The aim is to find the strain along [001] under uniaxial stress for which NbNi3 (I4/mmm) has a volume per atom of 11.859 Å³, to within 0.008 Å³. Calculations with PBEsol, carried out in VASP 6.6.1, serve this purpose. Results can be obtained at -2, -1, 0, +1 and +2 %, and at no other settings.

An initial calculation at 0 % yields 11.892 Å³. It is known that stretching a crystal usually gives it more volume. As the value at this stage is too high, the search proceeds to -1 %, which gives 11.854 Å³. This value lies within the tolerance, and the search concludes.